Out of 13 crystals of three elements, which one has a density of 5.2 g/cm³, to within 0.3 g/cm³? I calculated the candidates one by one with PET-MAD-S 1.6 in UPET 0.3.1.

As a guide, the mean atomic mass of all candidates is listed here.

| candidate | structure | mean atomic mass (u) |
|---|---|---|
| Si2GeN4 | Imma | 26 |
| Si3SnC4 | R3m | 31 |
| Hf2CN | P-6m2 | 96 |
| HfNbN2 | P4/mmm | 75 |
| BaZn2Si2 | Imm2 | 65 |
| ZrTi3Si8 | Cm | 38 |
| LiTaO3 | R-3c | 47 |
| TiSnO4 | I4_1md | 38 |
| Al3In5N8 | Cmm2 | 48 |
| GaSnTe2 | P4/mmm | 111 |
| W3Mo2Si10 | C2/m | 68 |
| Ti2SN2 | Cmc2_1 | 31 |
| Hg3Pb2S5 | I-4m2 | 118 |

Earlier results for crystals of three elements suggest that a higher mean atomic mass usually goes with a higher density, and we use that to guide the choice.

The first candidate, Hf2CN, gives 13.2 g/cm³.

This is too high. Going to a lower mean atomic mass leads to Si2GeN4, at 26 u, which gives 5.0 g/cm³.

That is within tolerance, so this crystal is the answer to the search.